We look for the biaxial strain in the (0001) plane that brings the volume per atom of La3YO6 (P3m1) to 15.625 Å³, allowing a deviation of 0.010 Å³. Each run uses PET-MAD-S 1.6 in UPET 0.3.1. Runs are possible at -0.5, 0, +0.5 and +1 % and at no other setting.

At +0.5 %, the first calculation gives 15.690 Å³.

It is known that stretching a crystal usually gives it more volume. Since the value so far is too high, this points the search toward 0 %, and that setting gives 15.619 Å³. The search is therefore complete after two runs, with the result within the tolerance.